At which biaxial strain in the (0001) plane does the mean nearest-neighbour distance of KNbSe2 (P6_3/mmc) reach 2.7728 Å, within 0.0010 Å? To answer this, we ran PBE calculations in GPAW. The available runs cover -3, -2, -1 and 0 %, and nothing in between or beyond.

Starting at 0 %, we get 2.7910 Å.

The value so far is too high. Since stretching a crystal usually moves its atoms apart, the next setting to try is -2 %, which gives 2.7731 Å.

That counts as a match for the target, and the search ends here after two runs.